Finding the strain along [100] under uniaxial stress that gives Sc4N3F3 (C2) a target transverse strain

We look for the strain along [100] under uniaxial stress at which Sc4N3F3 (C2) has a transverse strain of 0.8 %, within 0.1 %, using PET-MAD-S 1.6 calculations in UPET. Calculations are available only at the following settings: -2, -1, +1 and +2 %.

Starting at +1 %, the run gives -0.4 %.

So far the result is too low. It is known that a crystal that is stretched in one direction usually shrinks across it. The search therefore continues with -1 % and obtains 0.4 %.

The last two runs, joined by a straight line, point to about -2.0 %. The run at -2 %, the nearest setting, gives 0.9 %.

This lies within the tolerance of the target, so the search ends after three runs.

The runs described above are gathered here, with the earliest first.

| strain (%) | transverse strain (%) |
|---|---|
| 1 | -0.4 |
| -1 | 0.4 |
| -2 | 0.9 |